To identify the biaxial strain in the (111) plane giving a density of 8.639 g/cm³ (tolerance 0.010 g/cm³) for Nb (bcc), we performed EAM calculations in LAMMPS at several settings. Runs are available at -2.4, -1.2, 0, +1.2 and +2.4 % and at no other settings.

A calculation at 0 % gives a value of 8.524 g/cm³.

Given that stretching a crystal usually lowers its density, and that the value found so far is too low, the search continues at -1.2 %. The result there is 8.589 g/cm³.

A straight line through the last two runs reaches the target at about -2.1 %. The nearest available setting is -2.4 %, which gives 8.646 g/cm³.

As this falls within the tolerance, the search stops, having taken three runs in total.